# Platinum-doped crystals screened for substitution energy

Target: a substitution energy of -0.38 eV, within 0.04 eV. Candidates: 11 platinum-doped crystals. Method: r2SCAN in the unnamed plane-wave code, one candidate per run.

Values of distance to the site's neighbours for each candidate, from earlier calculations, are listed below.

```json
[
  {"candidate": "In7Pd3", "crystal structure": "Im-3m", "defect": "Pt-doped, cell of 40 atoms", "mean distance to neighbours (Å)": 2.81},
  {"candidate": "NiSi", "crystal structure": "P2_13", "defect": "Pt-doped, cell of 32 atoms", "mean distance to neighbours (Å)": 2.50},
  {"candidate": "CdSiP2", "crystal structure": "I-42d", "defect": "Pt-doped, cell of 40 atoms", "mean distance to neighbours (Å)": 2.36},
  {"candidate": "VIr3", "crystal structure": "Cu3Au type", "defect": "Pt-doped, cell of 32 atoms", "mean distance to neighbours (Å)": 2.71},
  {"candidate": "TiSi", "crystal structure": "Pnma", "defect": "Pt-doped, cell of 32 atoms", "mean distance to neighbours (Å)": 2.61},
  {"candidate": "Ru", "crystal structure": "fcc", "defect": "Pt-doped, cell of 27 atoms", "mean distance to neighbours (Å)": 2.71},
  {"candidate": "FeNi3", "crystal structure": "Cu3Au type", "defect": "Pt-doped, cell of 32 atoms", "mean distance to neighbours (Å)": 2.55},
  {"candidate": "Ti5Ni4P4", "crystal structure": "I4/m", "defect": "Pt-doped, cell of 26 atoms", "mean distance to neighbours (Å)": 2.63},
  {"candidate": "ZrPd7As2", "crystal structure": "I4/mmm", "defect": "Pt-doped, cell of 30 atoms", "mean distance to neighbours (Å)": 2.84},
  {"candidate": "Ta3Au", "crystal structure": "Pm-3n", "defect": "Pt-doped, cell of 32 atoms", "mean distance to neighbours (Å)": 2.89},
  {"candidate": "NbNiSi", "crystal structure": "half-Heusler", "defect": "Pt-doped, cell of 24 atoms", "mean distance to neighbours (Å)": 2.60}
]
```

For platinum-doped crystals, earlier results indicate that a larger distance to the site's neighbours mostly goes with a lower substitution energy. The next candidate is chosen on this basis. First run: Pt-doped TiSi, with a substitution energy of 0.34 eV. Since the value is above the target, Pt-doped In7Pd3 is chosen next for its larger distance to the site's neighbours of 2.81 Å. It yields -0.25 eV. From a straight line through the two most recent results, the target lies at a distance to the site's neighbours of about 2.85 Å. The next run is therefore Pt-doped ZrPd7As2 (distance to the site's neighbours 2.84 Å), giving -0.36 eV. This crystal is the one sought, and the search ends.